The task: find the pressure at which the Fermi velocity of NbMoN2 (P-6m2) comes to 4.908 ×10⁵ m/s, within 0.010 ×10⁵ m/s. The runs use PBE in FLEUR. The structures were relaxed beforehand with PBEsol, a different method. For this search, the available settings are 0, 2.5, 5, 7.5 and 10 GPa. Values in between cannot be calculated.

We start at 5 GPa. The result is 5.014 ×10⁵ m/s.

The result is too high. One run says nothing about direction. So 2.5 GPa is tried. The result is 4.964 ×10⁵ m/s.

The linear estimate from the last two runs is -0.3 GPa. Nearest to that is 0 GPa, which gives 4.915 ×10⁵ m/s.

Close enough. The target of 4.908 ×10⁵ m/s is reached, and the search ends after three runs.